### Matching a required maximum atomic spin moment within a set of crystals of space group F-43m

The aim is to find, among 12 crystals of space group F-43m, one with a maximum atomic spin moment of 2.56 μB to within 0.10 μB. I compute the maximum atomic spin moment for one candidate at a time using LDA in VASP 6.6.1. From earlier calculations, I have the following values of mean nearest-neighbour distance for the candidates.

```
candidate  mean nearest-neighbour distance (Å)
LaDyZnCd                                3.1782
MgV4CdO8                                1.9511
MnAgPtGe                                2.6816
FeCoIrSi                                2.4742
MnAgPtPb                                2.8136
MnCoAgSn                                2.6605
TaMnAlRu                                2.5963
FeCoRuSi                                2.4525
MnAgPtSn                                2.7551
V4CdHgO8                                2.0152
V4ZnCdO8                                1.9488
TaMnAlPt                                2.6332
```

Earlier results for crystals of space group F-43m show that those with a larger mean nearest-neighbour distance mostly have a larger maximum atomic spin moment. I use this trend to guide the choice of the next candidate.

The first candidate is V4ZnCdO8, for which I obtain 0.45 μB.

Since the value is too low, the next candidate should have a larger mean nearest-neighbour distance. I take FeCoIrSi (2.4742 Å), which yields 2.49 μB.

The value agrees with 2.56 μB within the tolerance, so this crystal is the answer to the search.